**Locating a crystal with a set electron affinity among films with (010) faces**

Among 13 films with (010) faces, an electron affinity of 4.801 eV, within 0.100 eV, is sought. Each candidate is calculated in turn with LDA in CP2K. All calculations used structures relaxed earlier with PBE.

For each candidate, the band gap from earlier calculations is:

```
candidate,crystal structure,film,band gap (eV)
Si3Ge3Sn2C2(010),Cm,3.8 Å,0.8
LaYO3(010),P2_1/m,5.7 Å,2.5
MgCd3O4(010),Cm,7.1 Å,1.0
Ge5Te3SeS(010),Cm,8.2 Å,0.9
GaCuSeS(010),Cc,3.9 Å,1.9
ZrO2(010),P2_1/c,10.5 Å,2.2
GaIn3Sb4(010),Cm,4.6 Å,1.0
MgZnO2(010),Pmc2_1,11.4 Å,1.9
BiSb3Te4Se2(010),Cm,6.3 Å,0.6
Sc3Al2N5(010),Immm,8.9 Å,0.6
CdSn2Te2Se(010),P2_1/m,4.4 Å,0.8
SiGe(010),Cm,"7.9 Å, H-capped",1.2
Bi4AsTe4I(010),C2/m,8.7 Å,0.3
```

Within films with (010) faces, earlier results show band gap and electron affinity mostly moving in opposite directions, a larger band gap with a smaller electron affinity. This guides the search.

1. Starting with CdSn2Te2Se(010) gives an electron affinity of 4.399 eV.
2. The value falls short of the target, so the next candidate has a smaller band gap. BiSb3Te4Se2(010), at 0.6 eV, gives 4.494 eV.
3. The value lies below the target, so Bi4AsTe4I(010) is chosen for its smaller band gap, 0.3 eV. It yields 4.831 eV.

That is close enough to the target, and this crystal is the one looked for.